The strain along [110] under uniaxial stress that gives CaF2 (fluorite) a chosen band gap

At which strain along [110] under uniaxial stress does the band gap of CaF2 (fluorite) reach 8.058 eV? A deviation of 0.005 eV is allowed. The runs use r2SCAN in the unnamed code. The settings at which a calculation may be performed are restricted to -2, -1, 0, +1 and +2 %.

A first calculation at 0 % gives 8.032 eV.

The value is too low. With one run, the direction is open. A second run at +1 % yields 7.992 eV.

A straight line through the last two runs reaches the target at about -0.6 %. The nearest available setting is -1 %. It gives 8.046 eV.

The value moved toward the target. It did not reach it. A run at -2 %, further in the same direction, gives 8.059 eV.

The target is met within the tolerance. That ends the search after four runs.